# A target band gap among crystals of space group C2/m

A band gap of 1.79 eV, within 0.20 eV, is sought among 13 crystals of space group C2/m. Candidates are calculated one after another with HSE06 in the unnamed plane-wave code. The geometries come from an earlier relaxation with PBEsol.

The table below gives the known mean atomic mass of every candidate.

```
candidate   mean atomic mass (u)
Y2O3                       45.16
VAu4                      167.76
HfMoO5                     50.63
Sc3InN4                    38.21
Mg5Cd2O7                   32.74
Sc5AlN6                    27.98
Sc3In2N5                   43.45
SnSe4C                     74.43
Li3Ag5O4                   52.01
Li2CO3                     12.31
Sc2InCu3O6                 40.95
Ga2HgSe2                   99.60
TiVSn2S8                   49.39
```

In crystals of space group C2/m, the mean atomic mass and the band gap mostly move in opposite directions, as earlier results show. Those with a higher mean atomic mass thus tend to have a smaller band gap. This guided the search.

1. The first candidate is Sc2InCu3O6. Its band gap is 3.18 eV.
2. The result is above the target. So the next candidate has a higher mean atomic mass: SnSe4C, at 74.43 u. It gives 0.00 eV.
3. A linear estimate from the last two results gives a mean atomic mass of about 55.58 u. The closest remaining crystal is Li3Ag5O4, at 52.01 u. Its result is 1.93 eV.

This crystal is the one sought. The search needed three runs in total.